The question was which of 9 crystals that contain zinc has a band gap of 2.4 eV, to within 0.2 eV. I calculated the band gap for one candidate at a time with HSE06 in the unnamed plane-wave code.

The table below lists each candidate together with its mean atomic mass, known beforehand.

```
candidate,structure,mean atomic mass (u)
Mg2ZnC3N6,C2/m,19.5
ZnCd2Se3,I2_12_12_1,87.9
TaZn2N3,Cmc2_1,59.0
Zn2AlCu5,I4/mmm,59.4
ZnBeSe2,R3m,58.1
Zn2GeSnO6,R3,41.8
ZnO,wurtzite,40.7
SrZnCuGe2,I-4m2,72.4
ZnCd5Se6,C2,91.8
```

Past results for crystals that contain zinc show the mean atomic mass and band gap moving in opposite directions for the most part, with a higher mean atomic mass generally meaning a smaller band gap. That shaped the order of the search. ZnCd5Se6 was calculated first and gave a band gap of 0.9 eV. That is too low, so the next candidate had a lower mean atomic mass: SrZnCuGe2, at 72.4 u. It gave 0.0 eV. SrZnCuGe2 went the wrong way, contrary to the rule of thumb, which shows that the mean atomic mass is not the whole story. Being below the target, this pointed towards a lower mean atomic mass, so I took ZnO next, with a mean atomic mass of 40.7 u, and got 2.5 eV. So this is the crystal in question, and the search ended after three runs.